Using LDA in GPAW 26.7.0, I searched for the strain along [110] under uniaxial stress at which the calculated Fermi velocity of RhRe (P4/mmm) equals 4.944 ×10⁵ m/s to within 0.010 ×10⁵ m/s. The crystal structures were relaxed beforehand with PBE. Calculations can be carried out only at the following settings: -1, 0, +1 and +2 %.

I began at 0 % and obtained 5.074 ×10⁵ m/s. The result is too high, but one point cannot show the direction of change, so I added a run at -1 %. This gave 5.143 ×10⁵ m/s.

From a linear estimate through the last two points, the target should lie at roughly +1.9 %. I chose +2 % as the nearest available setting, which gave 4.939 ×10⁵ m/s. This lies within the tolerance around the target of 4.944 ×10⁵ m/s, so I ended the search after three runs.